Looking through crystals that contain molybdenum for the target density

Goal: find which of 14 crystals that contain molybdenum has a density of 8.39 g/cm³, within 0.20 g/cm³. We calculate the density one candidate at a time with PBEsol in VASP. For guidance we list the known mean atomic mass of each candidate:

| candidate | mean atomic mass (u) |
|---|---|
| HfTiMoN3 (P3m1) | 60.7 |
| TiTaMoP3 (P3m1) | 69.6 |
| WMoB4 (P-6m2) | 53.8 |
| MoAs2 (C2/m) | 81.9 |
| HfVMo2N4 (Pmm2) | 59.7 |
| ZrAlMoN3 (I4mm) | 42.7 |
| Ti3V2MoN6 (Pmm2) | 35.5 |
| Ru12WMo3 (Pmm2) | 105.3 |
| Mo3C (Pnma) | 75.0 |
| WMo (Ama2) | 139.9 |
| AlW2Mo3 (Pm) | 113.8 |
| NbMoCN (R3m) | 53.7 |
| Pd5Mo (P-62m) | 104.7 |
| WMoSi3Ge (Cm) | 72.8 |

Within crystals that contain molybdenum, earlier results show that a higher mean atomic mass mostly means a higher density. The search relies on this rule for these crystals only.

Starting candidate Mo3C. Result: 9.89 g/cm³. That is too high, so we move to a crystal with a lower mean atomic mass: WMoB4, at 53.8 u. It gives 9.88 g/cm³. We need a lower value and turn to Ti3V2MoN6, with a lower mean atomic mass of 35.5 u. It returns 6.45 g/cm³. The linear estimate from the last two results points to a mean atomic mass near 45.9 u. The closest remaining candidate is ZrAlMoN3, at 42.7 u. Result: 7.02 g/cm³. Too low. We pick NbMoCN with a higher mean atomic mass of 53.7 u and obtain 8.43 g/cm³. This crystal is the one the search looks for, so it stops here.